This section identifies which of 10 films that contain indium has a surface energy of 1.3 J/m², within 0.1 J/m². We calculated candidates one by one with MACE-MPA-0 in MACE 0.3.16. The candidates and their mean nearest-neighbour distance, taken from earlier calculations, are given below.

| candidate | crystal structure | film | mean nearest-neighbour distance (Å) |
|---|---|---|---|
| InAu3Sb2(110) | I4/mmm | 8.4 Å | 2.807 |
| Sc3In2N5(010) | Immm | 9.1 Å | 2.245 |
| Ga3In2Sb5(100) | Imm2 | 4.4 Å | 2.685 |
| GaIn2Te3(100) | Immm | 8.7 Å | 2.917 |
| ScAl2InN4(110) | Imma | 4.3 Å | 2.054 |
| In4Ni(110) | Ccce | 11.1 Å | 2.624 |
| GaInSbN(11-20) | R3m | 7.8 Å | 2.164 |
| InN(110) | zinc blende | 16.1 Å | 2.163 |
| In3SbAsP(010) | Cm | 8.9 Å | 2.614 |
| MgIn(110) | P4/mmm | 11.6 Å | 3.170 |

The choice of candidates followed a trend from earlier results for films that contain indium. In these, the surface energy mostly falls as the mean nearest-neighbour distance rises.

In4Ni(110) was calculated first. It gives 0.6 J/m². The result falls short of the target. InN(110), with its smaller mean nearest-neighbour distance of 2.163 Å, gives 1.3 J/m². The result lies within the tolerance. This crystal is the one sought for a target of 1.3 J/m², found after two runs.